We looked for a crystal with an effective hole mass of 0.960 mₑ, give or take 0.030 mₑ, among 11 crystals of two elements. Candidates were calculated one by one with LDA in FLEUR. All geometries were relaxed with r2SCAN+D3(BJ) first, and the values here were calculated on those. The table below lists the band gap of each candidate, as found in earlier calculations.

| candidate | structure | band gap (eV) |
|---|---|---|
| HfS2 | P6_3mc | 0.95 |
| WS2 | R3m | 0.96 |
| MoS2 | R3m | 0.82 |
| GaSe | R3m | 0.73 |
| SnS2 | P6_3mc | 1.08 |
| HfS2 | CdI2 type | 0.86 |
| MoSe2 | P6_3/mmc | 0.80 |
| Bi2Te3 | R-3m | 0.34 |
| HfSe2 | CdI2 type | 0.34 |
| SnSe2 | CdI2 type | 0.48 |
| SnS2 | CdI2 type | 1.24 |

Earlier results for crystals of two elements show that those with a larger band gap mostly have a larger effective hole mass. This helps decide which candidate to try next.

A first calculation for GaSe gives an effective hole mass of 0.211 mₑ. Since that is too low, we pick SnS2 (CdI2 type), whose band gap is larger at 1.24 eV. Its result is 1.069 mₑ. From the last two results, a straight line suggests a band gap of roughly 1.18 eV. We try SnS2 (P6_3mc) (1.08 eV), the nearest remaining, and get 1.373 mₑ. The rule of thumb fails for SnS2 (P6_3mc), whose result is further from the target. So the band gap alone isn't enough, and the search continues. Since that is too high, we pick MoSe2, whose band gap is smaller at 0.80 eV. Its result is 0.939 mₑ. That matches the target of 0.960 mₑ, so the search ends here.